Which of 12 crystals with the Heusler structure has an elastic constant C44 of 145 GPa, within 2 GPa? To find out, the elastic constant C44 is calculated with PET-OMat-S in UPET for one candidate at a time. The table below lists the mean nearest-neighbour distance of each candidate, as known from earlier calculations.

| candidate | mean nearest-neighbour distance (Å) |
|---|---|
| Ta2CoMo | 2.731 |
| Al2CoAu | 2.634 |
| MnTlNi2 | 2.650 |
| MgZn2Pd | 2.716 |
| NbCo2Pt | 2.608 |
| Ta2GaMo | 2.796 |
| Zr2HfGa | 2.989 |
| CuAgPd2 | 2.702 |
| MnGaCo2 | 2.464 |
| Cu2AuSn | 2.763 |
| KNa2P | 3.148 |
| Ni2AuSn | 2.680 |

To guide the choice, we rely on earlier results for crystals with the Heusler structure: in these, a larger mean nearest-neighbour distance is mostly found together with a lower elastic constant C44. The search opens with MgZn2Pd, which gives 72 GPa. This is too low, so the next candidate should have a smaller mean nearest-neighbour distance. We take MnGaCo2, with a mean nearest-neighbour distance of 2.464 Å, and obtain 144 GPa. This crystal therefore meets the target of 145 GPa within the tolerance, and the search ends after two runs.